## Finding the pressure that gives Ni3B (Pnma) a chosen volume per atom

We want to find the pressure at which Ni3B (Pnma) has a volume per atom of 8.67 Å³, give or take 0.02 Å³. To do so, we run calculations with LDA in VASP. The calculations can only be carried out at a fixed set of settings, namely 0, 3, 6 and 12 GPa.

Starting at 0 GPa, the calculation returns 8.85 Å³. It is known that pressure lowers the volume per atom. Because the result obtained so far is too high, the next run uses 3 GPa, and it yields 8.76 Å³. Drawing a straight line through the two most recent results points to about 6.0 GPa. We take the closest setting, 6 GPa, and get 8.67 Å³. This result is within the tolerance, which brings the search to an end.